### A crystal of the required effective hole mass among crystals that contain aluminium

We searched among 9 crystals that contain aluminium for one with an effective hole mass of 1.12 mₑ, within 0.03 mₑ, calculating the effective hole mass of one candidate at a time with PBEsol in Quantum ESPRESSO 7.5. We took the crystal structures as previously relaxed with PBE.

From earlier calculations, the minimum direct gap was available for all candidates, as shown here.

<table>
<tr><th>candidate</th><th>structure</th><th>minimum direct gap (eV)</th></tr>
<tr><td>Al4AsP3</td><td>R3m</td><td>2.1</td></tr>
<tr><td>BaZrAl2O6</td><td>Imm2</td><td>3.3</td></tr>
<tr><td>Sc2AlInN4</td><td>P3m1</td><td>1.6</td></tr>
<tr><td>Al2Ga3InP6</td><td>Pm</td><td>1.4</td></tr>
<tr><td>ScAlO3</td><td>R3c</td><td>4.7</td></tr>
<tr><td>Al3GaIn2N6</td><td>P31m</td><td>1.4</td></tr>
<tr><td>Al5GaN6</td><td>R3</td><td>3.5</td></tr>
<tr><td>Al3InO6</td><td>R3</td><td>3.5</td></tr>
<tr><td>Al3AsP2</td><td>P3m1</td><td>2.3</td></tr>
</table>

For crystals that contain aluminium, earlier results indicated that a larger minimum direct gap mostly went with a larger effective hole mass. We used this to choose among the candidates.

1. The search started with Al5GaN6. Its effective hole mass was 0.67 mₑ.
2. The value lay below the target, so the search moved to a larger minimum direct gap. For ScAlO3, with 4.7 eV, the calculation gave 1.10 mₑ.

With the value inside the tolerance around the target of 1.12 mₑ, this crystal was the answer, found after two runs.